## Tuning the minimum direct gap of NbVO5 (Pnma) by biaxial strain in the (001) plane

At which biaxial strain in the (001) plane does the minimum direct gap of NbVO5 (Pnma) reach 1.883 eV, within 0.005 eV? This is answered here by calculations with PBEsol in Quantum ESPRESSO. For reference, the available settings are 0, +1.2, +2.4 and +3.6 %, and no others.

The first run, at 0 %, gives 1.977 eV. A value above the target at the outermost setting leaves settings on one side only. The next, +2.4 %, yields 1.931 eV. Continuing in the same direction, the next run is at +3.6 %, with a result of 1.886 eV. That is close enough to the target of 1.883 eV, and the search stops here.

For reference, the runs above are collected below in the order they were made.

| strain (%) | minimum direct gap (eV) |
|---|---|
| 0 | 1.977 |
| 2.4 | 1.931 |
| 3.6 | 1.886 |